# Searching over pressure for a target mean nearest-neighbour distance in Ge2SnPb5C4 (P3m1)

For Ge2SnPb5C4 (P3m1), we look for the pressure that gives a mean nearest-neighbour distance of 2.422 Å (within 0.001 Å). Calculations with MACE-MPA-0 in MACE will tell us. Runs are possible at 0, 0.5, 1 and 2 GPa, and at no other setting.

First try: 0.5 GPa. This gives 2.428 Å. So far the value is too high. Since pressure usually brings the atoms closer together, the search moves to 2 GPa. That run gives 2.410 Å. A linear estimate gives about 1.00 GPa. We pick 1 GPa, the closest available setting. The run gives 2.422 Å. The result lies within the tolerance. The search is over after three runs.